Finding a crystal among point defects in crystals that contain sulfur that has the wanted change in volume per atom

Question: which of 13 point defects in crystals that contain sulfur reaches a change in volume per atom of 2.399 %, to within 0.100 %? Candidates are run one after another with PBE+D3(BJ) in the unnamed code. Here is the distance to the site's neighbours for each candidate, taken from earlier calculations.

| candidate | crystal structure | defect | mean distance to neighbours (Å) |
|---|---|---|---|
| ZrMoS4 | P-6m2 | P-doped, −1.6% biaxial strain in the (0001) plane, cell of 24 atoms | 2.593 |
| TaNb3Se4S4 | P3m1 | 25% N | 2.084 |
| Ga8Te2Se3S3 | P3m1 | Fe-doped, cell of 48 atoms | 2.501 |
| NbMoSe2S2 | P-6m2 | 12.5% Bi | 2.869 |
| TaMo3Se2S6 | Pm | Cl-doped, cell of 24 atoms | 2.487 |
| SnS2 | CdI2 type | N-doped, +1.6% biaxial strain in the (0001) plane, cell of 27 atoms | 2.222 |
| TaMoSe2S2 | P-6m2 | As-doped, cell of 24 atoms | 2.598 |
| Hf2Se3S | P3m1 | I-doped, cell of 24 atoms | 2.940 |
| WS2 | P6_3/mmc | As-doped, +2.4% biaxial strain in the (0001) plane, cell of 24 atoms | 2.542 |
| Zr2TeSe2S | P3m1 | Bi-doped, cell of 48 atoms | 3.265 |
| Pt3Se4S2 | P3m1 | P-doped, cell of 36 atoms | 2.423 |
| Mo4TeSe4S3 | Cm | Br-doped, cell of 24 atoms | 2.604 |
| Hf2SeS3 | P3m1 | In-doped, cell of 24 atoms | 2.621 |

In earlier results for point defects in crystals that contain sulfur, the ones with a larger distance to the site's neighbours have mostly had a larger change in volume per atom too. We use this to pick the next candidate.

1. A first calculation for Cl-doped TaMo3Se2S6 gives a change in volume per atom of 0.308 %.
2. That is too low, so next comes a crystal with a larger distance to the site's neighbours: I-doped Hf2Se3S, at 2.940 Å. It gives 2.902 %.
3. From the last two results, a straight line suggests a distance to the site's neighbours of roughly 2.852 Å. We try NbMoSe2S2 with 12.5% Bi (2.869 Å), the nearest remaining, and get 2.347 %.

This crystal is the one we were after, and the search ends.